Among 16 crystals that contain tin, one with a width of the top valence band of 0.8 eV, within 0.1 eV, was sought. Candidates were calculated one after another with PBEsol in the unnamed code.

The candidates and their known mean atomic masses are listed below.

| candidate | mean atomic mass (u) |
|---|---|
| SnSe (GeS type) | 98.84 |
| CsSnI3 (cubic perovskite) | 126.46 |
| MgSnO3 (R-3) | 38.20 |
| SnS2 (CdI2 type) | 60.94 |
| Zn2SnO4 (Imma) | 44.78 |
| SnO2 (rutile) | 50.24 |
| SnO2 (P4_2/nmc) | 50.24 |
| CaSnF6 (Fm-3m) | 34.10 |
| SnBr2 (fluorite) | 92.84 |
| CaSnS3 (R-3) | 50.99 |
| ZnSnN2 (Pna2_1) | 53.03 |
| K2Sn2O3 (R-3m) | 51.94 |
| ZnSnO3 (R-3) | 46.42 |
| TlSnI3 (Cmcm) | 140.76 |
| HfSnO3 (R-3) | 69.04 |
| SnTeO3 (R3c) | 58.86 |

Among crystals that contain tin, a higher mean atomic mass had mostly gone with a larger width of the top valence band in earlier results. The search used this as a guide, within crystals that contain tin only.

The first calculation, for SnSe, returned 1.9 eV. Since the value exceeded the target, SnO2 (rutile) was chosen for its lower mean atomic mass of 50.24 u. Its result was 1.2 eV. Too high. A lower mean atomic mass was sought, and CaSnF6, at 34.10 u, gave 0.2 eV. Linear estimate of the mean atomic mass at the target: about 43.78 u. Nearest remaining candidate: Zn2SnO4 (44.78 u). Result: 0.7 eV. With this result inside the tolerance, the crystal was identified and no further candidates were examined. The search used four runs.